# Search over strain along [001] under uniaxial stress for a target volume per atom of Co2SiO4 (spinel)

For Co2SiO4 (spinel), the question is which strain along [001] under uniaxial stress gives a volume per atom of 10.054 Å³ within 0.005 Å³. Each run is a MACE-MPA-0 calculation in MACE 0.3.16. The answer is limited to the computed settings, which are -2, -1, 0, +1 and +2 %.

Starting at 0 %, the run gives 10.001 Å³. The value so far is too low. Since stretching a crystal usually gives it more volume, the next run uses +1 %, which gives 10.028 Å³.

A linear estimate through the last two points gives about +2.0 %, so the next run is at +2 %. It yields 10.056 Å³. This value is close enough to 10.054 Å³, so no further runs are needed. Total: three runs.

The table below gives every run in the order it was made.

| strain (%) | volume per atom (Å³) |
|---|---|
| 0 | 10.001 |
| 1 | 10.028 |
| 2 | 10.056 |